Task: find the thickness of a film with (11-20) faces at which the ionisation energy of AlInAs2 (P3m1) reaches 5.75 eV, within 0.02 eV. Each run calculates the ionisation energy with r2SCAN in GPAW 26.7.0. Calculations can be run at 4.1, 6.2, 8.3 and 10.4 Å and at no other settings.

Starting at 10.4 Å, the result is 5.39 eV.

Result of the first run, at the edge of the range: too low. The search therefore moves to the only side left and runs 6.2 Å, obtaining 5.54 eV.

The last step went the right way but not far enough, so the next run is at 4.1 Å, further on. It gives 5.75 eV.

This meets the target 5.75 eV within the tolerance. The search ends here, after three runs.